To pin down the biaxial strain in the (001) plane at which SnO2 (rutile) had an isotopically pure lattice thermal conductivity at 300 K of 43.3 W/(m K), within 0.3 W/(m K), a series of PET-MAD-S 1.6 runs was made in UPET 0.3.1. Only a fixed set of settings was available for the simulations: -1.5, 0, +1.5 and +3 %.

The initial run was made at 0 % and gave 45.5 W/(m K). The value was above the target, but one run gave no direction, so the next was made at +3 %, giving 38.8 W/(m K). A linear estimate from the last two runs put the target near +1.0 %, so the run was made at +1.5 %, the closest setting available. It gave 43.2 W/(m K). With that, the target of 43.3 W/(m K) was met, and the search stopped.